To identify which of 12 crystals of four elements has a Young's modulus of 117.4 GPa within 6.0 GPa, we compute the Young's modulus of individual candidates sequentially with r2SCAN in the unnamed code. Previously calculated values of the mean nearest-neighbour distance are available for all candidates and are reported in the table that follows.

| candidate | structure | mean nearest-neighbour distance (Å) |
|---|---|---|
| TaAlNiCu | P4mm | 2.5264 |
| Sc2Ga4FeGe2 | I4/mmm | 2.5569 |
| Sc2Zn4FeGe2 | I4/mmm | 2.5990 |
| ZnCdPbO4 | Pmma | 2.0623 |
| LuAlGa2O6 | R3 | 1.9301 |
| ScAlCu2O4 | P-3m1 | 1.8825 |
| Ba2TiSnO6 | Amm2 | 2.1263 |
| ZnCu2GeS4 | I-42m | 2.2742 |
| Hg3TeSeS | P3m1 | 2.6667 |
| ScAlGa2O6 | R3 | 1.9165 |
| BaSrCu2Ge6 | Amm2 | 2.6723 |
| Ga6Sb2AsP3 | C2 | 2.4365 |

The choice of the next candidate is informed by earlier results for crystals of four elements, in which the Young's modulus tends to be lower where the mean nearest-neighbour distance is larger.

We begin with LuAlGa2O6, for which the Young's modulus comes out as 237.4 GPa. The result being too high, the search proceeds to Ga6Sb2AsP3, whose mean nearest-neighbour distance of 2.4365 Å is larger. It returns 114.0 GPa. This identifies the crystal sought, and no further candidates need to be examined.